## Finding the isotropic strain that gives AlN (wurtzite) a chosen band gap

For AlN (wurtzite), the band gap should reach 4.53 eV, within 0.07 eV. The task is to find the isotropic strain at which this happens. Each run is an r2SCAN calculation in the unnamed plane-wave code. The calculations can only be done at -3.19, 0, +1.17 and +2.31 %.

The first run, at +2.31 %, gives 4.26 eV. The first result, taken at the outermost setting, was under the target. The search can only move one way from there, so 0 % followed, giving 4.87 eV. A straight line through the last two runs reaches the target at about +1.3 %. The nearest available setting is +1.17 %. It gives 4.56 eV. This result is within the tolerance of the target. The search ends here.